Target: mean nearest-neighbour distance of 2.9873 Å, within 0.0400 Å, among 15 crystals of space group R3m. Method PBE, program VASP 6.6.1, one candidate per run. For every candidate the mean atomic mass is known beforehand. It is given below.

| candidate | mean atomic mass (u) |
|---|---|
| HfTi2Ta2N5 | 70.6 |
| Ga5SbAs4 | 77.0 |
| Ga3Sb2P5 | 60.8 |
| Hg7SeS6 | 119.7 |
| AlNiAg | 64.5 |
| ZnAl2O4 | 26.2 |
| BaHfBiAs | 149.9 |
| GaSbAs2 | 85.3 |
| ZrSn3TeS7 | 66.6 |
| ZrTiN2 | 41.8 |
| Zr3Hf2Pb5O15 | 76.3 |
| GeSnPb8 | 184.9 |
| SnPbAsP | 108.0 |
| Zn4Te3Se | 90.4 |
| AuSnTeSe | 130.6 |

In earlier results for crystals of space group R3m, the mean nearest-neighbour distance is mostly larger where the mean atomic mass is higher. This was taken as a guide for the search among crystals of space group R3m.

SnPbAsP is calculated first: 2.7183 Å. Too low. Next is BaHfBiAs, whose mean atomic mass is higher (149.9 u). Result: 2.9705 Å. This crystal is the one sought, and the search ends here.